For TaMn6Al3As3 (P-6m2), the biaxial strain in the (0001) plane is varied until the maximum atomic spin moment equals 1.90 μB within 0.01 μB. All runs use PBEsol in VASP 6.6.1. Runs are restricted to the settings -3.6, -2.4, -1.2 and 0 %.

First, −3.6 % is tried, giving 1.68 μB. The result from the first run, made at one end of the settings, is too low. The search is thus confined to one side, and −1.2 % follows. The value obtained is 1.90 μB. With this, the target of 1.90 μB is matched within the tolerance. The search ends here.